Among 14 crystals of four elements, we look for one with a minimum direct gap of 1.9 eV, to within 0.2 eV. Calculations use HSE06@PBE in GPAW, one candidate per run. Structural relaxation was done beforehand, with r2SCAN.

The table below gives the known mean atomic mass of every candidate.

\begin{tabular}{lr}
\hline
candidate & mean atomic mass (u) \\
\hline
Al2GaIn3N6 (P3m1) & 46.0 \\
Sr2HfSnO6 (Fm-3m) & 56.8 \\
GaAu2BiO4 (P-3m1) & 92.1 \\
Mg2SiGeO6 (R3) & 24.5 \\
YGaIn2N4 (Cm) & 55.5 \\
BaCdSO (Cmcm) & 74.4 \\
Al4Ga2AsP5 (Cm) & 39.8 \\
Cs2RbAsBr6 (Fm-3m) & 90.6 \\
Mg2Zn2Te3Se (Fmm2) & 80.1 \\
BaZrAl2O6 (R32) & 37.9 \\
Al2Ga2SiO8 (Cm) & 26.9 \\
CsPbIBr2 (Amm2) & 125.4 \\
AgHgSbS3 (Cc) & 87.7 \\
Ba2CaMoO6 (Fm-3m) & 50.7 \\
\hline
\end{tabular}

The choice is guided by earlier results for crystals of four elements, where a higher mean atomic mass mostly went along with a smaller minimum direct gap.

First up is Mg2Zn2Te3Se, which gives 2.3 eV. That result is too high, so a crystal with a higher mean atomic mass comes next: AgHgSbS3, whose mean atomic mass is 87.7 u. It gives 2.3 eV. The value is above the target. A higher mean atomic mass is therefore sought, and Cs2RbAsBr6 (90.6 u) is calculated next, giving 3.7 eV. This step, to Cs2RbAsBr6, went against the expected trend and away from the target. So the mean atomic mass is only part of the picture, and the search continues. Since the result is too high, the next candidate has a higher mean atomic mass. CsPbIBr2 (125.4 u) gives 1.9 eV. At 1.9 eV, the result for CsPbIBr2 meets the target of 1.9 eV. In total we needed four runs.